The task is to find which of 10 crystals that contain platinum has a maximum instantaneous d-shell moment of 1.359 μB, within 0.030 μB. The maximum instantaneous d-shell moment is calculated with PBEsol+DMFT in w2dynamics 1.1.5 on the bands of Quantum ESPRESSO 7.5, one candidate at a time. A word on the structures: they were relaxed with r2SCAN before the calculations reported here. The DMFT results are for the paramagnetic state at 600 K. For each candidate, the maximum lasting d-shell moment is already known from previous calculations, and the table below gathers them.

```json
[
  {"candidate": "TiPtSi (half-Heusler)", "max. lasting moment of a d shell (μB)": 0.00},
  {"candidate": "NbPt (CsCl type)", "max. lasting moment of a d shell (μB)": 0.28},
  {"candidate": "TiPt (R-3m)", "max. lasting moment of a d shell (μB)": 0.24},
  {"candidate": "NiPtSiGe (Pmn2_1)", "max. lasting moment of a d shell (μB)": 0.04},
  {"candidate": "PtRh (P4/mmm)", "max. lasting moment of a d shell (μB)": 0.20},
  {"candidate": "TiPtSiGe (Pmn2_1)", "max. lasting moment of a d shell (μB)": 0.13},
  {"candidate": "NiPt (P4/mmm)", "max. lasting moment of a d shell (μB)": 0.32},
  {"candidate": "PdPt3 (Cmmm)", "max. lasting moment of a d shell (μB)": 0.10},
  {"candidate": "CoPt (P4/mmm)", "max. lasting moment of a d shell (μB)": 1.41},
  {"candidate": "Co7Pt (Fm-3m)", "max. lasting moment of a d shell (μB)": 1.08}
]
```

Earlier results for crystals that contain platinum show that those with a larger maximum lasting d-shell moment mostly have a larger maximum instantaneous d-shell moment. This guides the choice of the next candidate. For PdPt3, the first candidate, the calculation gives a maximum instantaneous d-shell moment of 0.757 μB. This is too low, so the next candidate should have a larger maximum lasting d-shell moment: Co7Pt, with a maximum lasting d-shell moment of 1.08 μB. It gives 1.724 μB. The result lies above the target. We therefore turn to a crystal with a smaller maximum lasting d-shell moment, namely NiPt (0.32 μB), and obtain 1.065 μB. The search therefore finishes without finding the crystal it was meant to find. From the values obtained and the rule behind the choice of candidates, one expects that crystal to have a maximum lasting d-shell moment in the range from 0.32 μB to 1.08 μB. The candidates still untried all lie outside this range. The closest value seen so far is 1.065 μB, obtained for NiPt.